The aim is to find the biaxial strain in the (001) plane at which Al4Ga2As3P3 (Pm) has a minimum direct gap of 1.69 eV within 0.01 eV, using r2SCAN calculations in VASP 6.6.1. Runs are available only at -1.5, -1, -0.5 and 0 %.

The search starts at 0 %, where the value is 1.73 eV. The starting run, at the edge of the range, returned a value above the target. This leaves settings on a single side. The run with -1 % follows and yields 1.64 eV.

From the last two runs, a straight line places the target at roughly -0.44 %, so the nearest available setting, -0.5 %, is run next and gives 1.69 eV. This is within the tolerance, and the search ends.